Here we search for a formation energy of -1.26 eV/atom, within 0.10 eV/atom, among 13 crystals that contain zirconium. Candidates are calculated one at a time with SevenNet-0 in SevenNet 0.13.0. The table below lists the mean nearest-neighbour distance for each candidate, taken from earlier calculations.

| candidate | mean nearest-neighbour distance (Å) |
|---|---|
| NaLaZr2O6 (Amm2) | 2.148 |
| Sr3ZrRuO7 (I4mm) | 2.166 |
| Zr2SeC (P6_3/mmc) | 2.469 |
| SrCaZr2O6 (I-42m) | 2.201 |
| Zr2HfTiO8 (Cm) | 2.026 |
| Zr3HfS8 (Amm2) | 2.584 |
| CaZrO3 (P4mm) | 2.103 |
| Zr2SnPbO6 (R3m) | 2.108 |
| Ba2SrCaZr4O12 (I4/mmm) | 2.272 |
| ZrHfSiGeO8 (I-4) | 1.799 |
| ZrMn2 (P6_3/mmc) | 2.591 |
| ZrNbSn2O6 (P4/mmm) | 2.228 |
| Zr2VRu3Si3 (Amm2) | 2.533 |

We pick candidates with one trend in mind. In earlier results for crystals that contain zirconium, a larger mean nearest-neighbour distance mostly came with a higher formation energy. Our first run is for Zr2HfTiO8, which gives -3.33 eV/atom. The result is below the target. We therefore pick a crystal with a larger mean nearest-neighbour distance, Zr2SeC (2.469 Å), and get -1.21 eV/atom. That meets the target of -1.26 eV/atom within the tolerance, so this is the crystal we wanted.